I searched 10 crystals that contain molybdenum for a mean nearest-neighbour distance of 2.34 Å, with a tolerance of 0.01 Å, calculating one candidate at a time with LDA in CP2K 2026.2. For each candidate I already had the mean atomic mass, shown in this table.

```
candidate  structure  mean atomic mass (u)
YInMoGeS8      I-4m2                 52.40
VCrMo2N4       P-6m2                 43.86
Mo3As2P        P-62c                 78.11
MoTe2            R3m                117.05
TiMoS4         P-6m2                 45.34
Mo3Si          Pm-3n                 78.98
YInMoSiS8      I-4m2                 48.69
YInMoSnS8      I-4m2                 56.24
MoSnSe4       P2_1/m                 88.42
CoNiMo2         Pmmm                 77.38
```

For crystals that contain molybdenum, earlier results show that those with a higher mean atomic mass mostly have a larger mean nearest-neighbour distance, so I used that to guide the choice.

I started with MoTe2, which gives 2.71 Å.

This is too high, so a crystal with a lower mean atomic mass is next: CoNiMo2, with 77.38 u. It gives 2.58 Å.

With the value too high, the next candidate is YInMoSiS8, with a lower mean atomic mass (48.69 u). It yields 2.24 Å.

The straight line through the last two points hits the target around a mean atomic mass of 57.13 u. YInMoSnS8 is closest among the rest, with 56.24 u, and gives 2.34 Å.

So this is the crystal I was looking for.